Finding the biaxial strain in the (001) plane at which Si3GeO8 (C2/m) reaches a set mean nearest-neighbour distance

I want the biaxial strain in the (001) plane at which Si3GeO8 (C2/m) has a mean nearest-neighbour distance of 1.7882 Å, to within 0.0010 Å. The runs are PET-OMat-S calculations in UPET. I can only run the calculations at -0.5, 0, +0.5 and +1 %.

Starting point: +1 %, giving 1.7964 Å. The last result is too high, and stretching a crystal usually moves its atoms apart. I therefore chose +0.5 % as the next setting. Result: 1.7912 Å.

Drawing a straight line through the last two results, I expect the target near +0.21 %. I run the closest setting, 0 %, and get 1.7864 Å. I end the search without a match. 1.7882 Å lies between the results for 0 % and +0.5 %, which are neighbours, yet both miss by more than the tolerance. 0 % comes nearest with 1.7864 Å. Interpolating linearly between them, I would expect 1.7882 Å at about +0.19 %.